For VSe2 (CdI2 type), we look for the pressure that gives a lattice parameter a of 3.4060 Å within 0.0010 Å. Each run is a calculation with rVV10 in the unnamed plane-wave code. Each run must use one of the following settings: 0, 0.5, 1 and 1.5 GPa.

A first calculation is made at 1 GPa. The result is 3.3978 Å.

It is known that pressure usually shortens the lattice parameters. With the present value too low, the search therefore continues with 0.5 GPa, and the result is 3.4061 Å.

With this value the target of 3.4060 Å is met within the tolerance, and the search is finished.

By interpolation, the setting giving exactly 3.4060 Å is about 0.506 GPa.